## Searching among crystals that contain hafnium for a prescribed effective electron mass

Among 12 crystals that contain hafnium, we seek one whose effective electron mass is 1.09 mₑ within 0.03 mₑ, calculating candidates one by one with GLLB-SC in GPAW 26.7.0. Before these calculations, the structures were relaxed using r2SCAN.

For each candidate the band gap has been computed before, and the results are set out here.

| candidate | structure | band gap (eV) |
|---|---|---|
| Sr3Hf2SnO9 | P4/mmm | 5.5 |
| ZrHf3O8 | P-4m2 | 7.6 |
| ZrHfSe4 | P2_1/m | 1.4 |
| HfPbO3 | Amm2 | 4.8 |
| HfO2 | P4_2/nmc | 7.8 |
| Zr2HfTiO8 | I-4 | 5.7 |
| Hf3Si3N8 | C2 | 3.7 |
| HfSnTe2Se2 | C2 | 1.1 |
| Zr3HfO8 | I-42m | 7.3 |
| ZrHfPb2O6 | R3m | 5.3 |
| Sr2HfTiO6 | P4/mmm | 4.7 |
| Hf3Si3N8 | P-6 | 4.4 |

Earlier results for crystals that contain hafnium show that those with a larger band gap mostly have a larger effective electron mass, and this guides the choice of candidate. First in line is Sr3Hf2SnO9, with a calculated effective electron mass of 0.50 mₑ. The value lies below the target, and Zr3HfO8, whose band gap of 7.3 eV is larger, is tried next. The result is 1.09 mₑ. This crystal therefore meets the requirement, and the search is complete.